Target: an effective electron mass of 0.49 mₑ, within 0.05 mₑ. Candidates: 15 crystals of space group C2. Each is calculated in turn with PBEsol, using VASP 6.6.1.

Known minimum direct gaps of the candidates, from earlier calculations:

| candidate | minimum direct gap (eV) |
|---|---|
| Cd2Ge2AsP3 | 0.5 |
| Y3Ta2Al3O14 | 3.6 |
| Sc2GaInB2N6 | 1.9 |
| Sc4ZnCdSe8 | 1.9 |
| NaLiTa2Ge2O10 | 3.4 |
| SnO2 | 2.4 |
| Zn4SiSn3P8 | 1.2 |
| Li4YTaO6 | 4.0 |
| BaLaBiI8 | 1.3 |
| GeSnO4 | 2.5 |
| Cd6TeSe3S2 | 0.5 |
| AlB2BiO6 | 4.4 |
| Pb3P2O8 | 3.7 |
| AlInCdTe2S2 | 1.1 |
| Al3In2As5 | 0.9 |

The choice uses a trend from earlier results for crystals of space group C2: where the minimum direct gap is larger, the effective electron mass is mostly larger.

First candidate: Zn4SiSn3P8, with 0.31 mₑ. To raise the result, the next crystal has a larger minimum direct gap: Sc4ZnCdSe8, 1.9 eV, giving 1.22 mₑ. By a straight line through the last two points, the target lies near a minimum direct gap of 1.3 eV. BaLaBiI8, with 1.3 eV, comes closest and gives 0.49 mₑ. This crystal meets the target 0.49 mₑ, and the search ends.